The aim is to find the biaxial strain in the (0001) plane at which the density of AlN (wurtzite) reaches 3.25 g/cm³ within 0.01 g/cm³. Each run uses r2SCAN+D4 in VASP 6.6.1. Only the settings -1.2, 0, +1.2 and +2.4 % are available for calculation.

The first run, at 0 %, gives 3.30 g/cm³. The search has so far given a value that is too high. We used the fact that stretching a crystal usually lowers its density to choose the next setting. That setting is +1.2 %. The result is 3.25 g/cm³. With 3.25 g/cm³, the run at +1.2 % meets the target of 3.25 g/cm³. The search used two runs.